We search among 11 films with (100) faces that contain fluorine for one whose ionisation energy equals 7.3 eV to within 0.1 eV. Each candidate is calculated in turn, using PBE in VASP. The mean nearest-neighbour distance of every candidate is already known from earlier calculations, as the following table shows.

\begin{tabular}{lrrr}
\hline
candidate & crystal structure & film & mean nearest-neighbour distance (Å) \\
\hline
Mg3Br4F2(100) & I4/mmm & 15.7 Å & 2.282 \\
MgF2(100) & rutile & 11.7 Å & 1.977 \\
CaCdF4(100) & Pmmn & 5.8 Å & 2.317 \\
Mg2ClF3(100) & – & 9 Å, Cl at the surface & 2.064 \\
BaClF(100) & P4/nmm & 11.1 Å & 2.785 \\
Cd3Br4F2(100) & I4/mmm & 4.1 Å & 2.419 \\
BaCdSbF(100) & P4/nmm & 9.3 Å & 2.724 \\
MgZnF4(100) & Cmmm & 6.7 Å & 1.979 \\
PdPtF8(100) & C2 & 6.7 Å & 1.915 \\
Cs2PdI2F4(100) & C2/m & 8.8 Å & 2.391 \\
LiAgF2(100) & Pmn2\_1 & 6.3 Å & 1.915 \\
\hline
\end{tabular}

In earlier results for films with (100) faces that contain fluorine, a larger mean nearest-neighbour distance has mostly been accompanied by a lower ionisation energy. We use this trend to decide which of the candidates to examine.

Our first calculation is for MgZnF4(100), and it returns an ionisation energy of 9.2 eV.

That result is too high, so a crystal with a larger mean nearest-neighbour distance comes next: CaCdF4(100), whose mean nearest-neighbour distance is 2.317 Å. It gives 6.8 eV.

From the last two points, a straight line reaches the target at a mean nearest-neighbour distance of about 2.247 Å. We therefore calculate Mg3Br4F2(100), whose mean nearest-neighbour distance of 2.282 Å is closest, and obtain 7.3 eV.

This is within the tolerance around the target of 7.3 eV, so the crystal sought has been found.